Which of the 13 crystals of space group Pm that contain carbon has a bulk modulus of 111 GPa, to within 8 GPa? Calculations with PET-OMAD-S in UPET answer this, taking one candidate at a time.

Earlier calculations give the following values of formation energy for the candidates.

```
candidate     formation energy (eV/atom)
Hf2Ta3V3C8                       -0.6633
Si9GeC2                           0.1393
Si7GeC8                          -0.1848
Si3Sn4C                           0.2421
TaNbC2                           -0.1628
ScRh6Te2C2                       -0.1430
Hf3Si5Ge4C4                      -0.0479
Si10GeSn4C                        0.1975
Ti4Ta2NbMoC8                     -0.7442
Ti4Ge3C                          -0.2638
Si7SnC8                          -0.0794
Zr7HfC2N6                        -1.7454
HfSi7C8                          -0.1539
```

In earlier results for crystals of space group Pm that contain carbon, the bulk modulus mostly falls as the formation energy rises: a higher formation energy goes with a lower bulk modulus. The candidates are chosen accordingly.

HfSi7C8 is calculated first. Its bulk modulus is 198 GPa. Too high. Next: Si3Sn4C, with a higher formation energy (0.2421 eV/atom). Result: 59 GPa. A straight line through the last two results puts the target at a formation energy of about 0.0940 eV/atom. Of the crystals left, Si9GeC2 comes nearest, with 0.1393 eV/atom, and gives 108 GPa. The tolerance is met, and this crystal is the one looked for. The search took three runs.